## Searching crystals that contain chromium for a target maximum atomic spin moment

The target is a maximum atomic spin moment of 2.244 μB, with a tolerance of 0.050 μB. We compute candidates from 8 crystals that contain chromium one after the other, using PBEsol in the unnamed plane-wave code.

The table below lists the volume per atom of each candidate from earlier calculations.

\begin{tabular}{lr}
\hline
candidate & volume per atom (Å³) \\
\hline
KCrBiO3 (Imm2) & 14.664 \\
Sr2CrO4 (I4/mmm) & 12.588 \\
CrPdPt2 (P4/mmm) & 14.274 \\
NaCr2CuF8 (Immm) & 12.377 \\
Cr4InAuS8 (F-43m) & 18.292 \\
CrN (rock salt) & 8.303 \\
Cr4InAuSe8 (F-43m) & 21.384 \\
Cr4InAgSe8 (F-43m) & 21.510 \\
\hline
\end{tabular}

Earlier results indicate that, among crystals that contain chromium, the maximum atomic spin moment is mostly larger when the volume per atom is larger. We let this guide the search.

1. Candidate one is CrPdPt2, which yields 2.687 μB.
2. Since the result is too high, we go to a smaller volume per atom: NaCr2CuF8, at 12.377 Å³, gives 2.406 μB.
3. Too high. Next comes CrN, with a smaller volume per atom of 8.303 Å³. We obtain 1.584 μB.

We end the search after three runs with no crystal found. Applied to the values obtained, the rule that guides the search requires a volume per atom between 8.303 Å³ and 12.377 Å³. All untried candidates lie outside this window. The closest value is NaCr2CuF8's, 2.406 μB.